The goal is the strain along [1-100] under uniaxial stress that brings the density of ZrSe2 (CdI2 type) to 5.661 g/cm³, within 0.008 g/cm³. We calculate with PBE+D3(BJ) in GPAW. Runs exist only at the following settings: -2, -1, 0, +1 and +2 %.

The search begins at 0 %, which gives 5.696 g/cm³.

The value so far is too high. Since stretching a crystal usually lowers its density, the search moves to +2 %, which gives 5.624 g/cm³.

The last two runs, joined by a straight line, point to about +1.0 %. The closest available setting, +1 %, gives 5.660 g/cm³.

The target, 5.661 g/cm³, is reached within the tolerance, and the search stops.